A target maximum zone-centre phonon frequency without LO shift among crystals of space group I4mm

Among 10 crystals of space group I4mm, we look for one with a maximum zone-centre phonon frequency without LO shift of 303.37 cm⁻¹ ± 2.00 cm⁻¹. Candidates are calculated one by one with EAM in LAMMPS 22 Jul 2025. Each candidate's volume per atom is already available from earlier calculations, as shown here.

| candidate | volume per atom (Å³) |
|---|---|
| Fe2Co2Ni3 | 11.172 |
| AlCuAg | 15.679 |
| Ta2W2Mo | 16.574 |
| Fe2CoNi2 | 11.234 |
| Fe2Co2Ni | 11.340 |
| CoNiCu | 11.269 |
| Fe2Co2Pd3 | 12.926 |
| CoPdPt | 13.573 |
| CoNi2Pd2 | 12.732 |
| CoNiPt | 12.024 |

Among crystals of space group I4mm, a larger volume per atom has mostly gone with a lower maximum zone-centre phonon frequency without LO shift in earlier results, and the search uses this.

We begin with Fe2Co2Pd3. Its maximum zone-centre phonon frequency without LO shift comes out as 283.79 cm⁻¹. To raise the value, the next choice has a smaller volume per atom: Fe2Co2Ni, with 11.340 Å³, giving 284.15 cm⁻¹. This is too low, so the next candidate has a smaller volume per atom: Fe2Co2Ni3, at 11.172 Å³. It gives 303.55 cm⁻¹. This crystal is the match, and the search concludes.